To find where the mean nearest-neighbour distance of CdS (zinc blende) comes to 2.5087 Å, within 0.0008 Å, we vary the biaxial strain in the (001) plane and calculate each setting with PBEsol in GPAW. Only the settings -3, -2, -1 and 0 % are available for calculation.

The first run, at 0 %, gives 2.5189 Å. So far the result is too high, and physics points the way: stretching a crystal usually moves its atoms apart. The search therefore tries -2 % and obtains 2.5103 Å. That step helped but fell short, and the next run goes further, to -3 %, yielding 2.5061 Å. Between -3 % and -2 %, which are adjacent settings, the result passes through 2.5087 Å somewhere, but neither setting lands close enough. -2 % gets nearest, at 2.5103 Å. A straight-line estimate places the crossing at about -2.4 %.